We seek the biaxial strain in the (001) plane at which the density of TaAl3 (I4/mmm) reaches 6.615 g/cm³ within 0.020 g/cm³, using calculations with BEEF-vdW in VASP 6.6.1. The accessible settings are limited to -1, 0, +1 and +2 %.

We start at 0 %, which gives 6.834 g/cm³. The value so far is too high. Since stretching a crystal usually lowers its density, the next setting is +1 %, which gives 6.728 g/cm³. From a straight line through the last two results, the target lies at about +2.1 %. We run at +2 %, the nearest setting available, and obtain 6.624 g/cm³. The result matches the target of 6.615 g/cm³ within tolerance, and no further runs are needed.